To see at which biaxial strain in the (100) plane MgZnO2 (P-4m2) attains a mean nearest-neighbour distance of 1.9795 Å, within 0.0010 Å, we run a sequence of calculations with PET-MAD-S 1.6+D3(BJ) in UPET 0.3.1. We should keep in mind that runs can only be made at the following settings: -1.2, 0, +1.2 and +2.4 %.

The first run, at 0 %, gives 1.9626 Å. The value so far is too low. Since stretching a crystal usually moves its atoms apart, the next setting should lie on the side this indicates, and so we take +2.4 %, which gives 1.9794 Å. That lies within the tolerance of the target, so the search ends here.